At what share of Sb replaced by As does the volume per atom of Al5GaSb6 (Pm) reach 29.268 Å³, within 0.300 Å³? Calculations with PBEsol in VASP 6.6.1 were used to find out. Calculations are available only at the following settings: 0, 16.7, 50, 83.3 and 100 %.

At 16.7 %, the starting point, the result is 28.117 Å³. Too low so far, and one point is not enough to choose a direction. The second run, at 50 %, gives 25.939 Å³. The last step went the wrong way, so the next run is at 0 %, on the other side. It gives 29.217 Å³. That is close enough to the target of 29.268 Å³, and the search ends.